At which number of layers does the minimum direct gap of WSeS (P-3m1) reach 1.192 eV, within 0.001 eV? Calculations with PBE+D3(BJ) in GPAW answer this. Calculations are available only at the following settings: 1, 2, 3 and 4 layers.

A first calculation at 4 layers yields 1.190 eV. The opening run took the outermost setting and fell short of the target. This leaves a single direction open. Moving to 3 layers gives 1.192 eV. The result is close enough to the target of 1.192 eV, and the search stops here.